# Finding the biaxial strain in the (001) plane that gives TiW (CsCl type) the density we want

This example shows how to search for the biaxial strain in the (001) plane that brings the density of TiW (CsCl type) to 12.466 g/cm³, within 0.007 g/cm³. Each run is a PBEsol calculation in VASP. You cannot pick any setting you like, though. A run can be carried out at -1, -0.5, 0, +0.5 and +1 % only.

Our first calculation is at 0 %. The result is 12.426 g/cm³. So far the value is too low. Since stretching a crystal usually lowers its density, the next setting to try is −1 %, which gives 12.495 g/cm³. If we draw a straight line through the last two results, it meets the target at roughly −0.58 %. We therefore run at −0.5 %, the closest available setting, and get 12.465 g/cm³. This is near enough to 12.466 g/cm³, so we stop after three runs.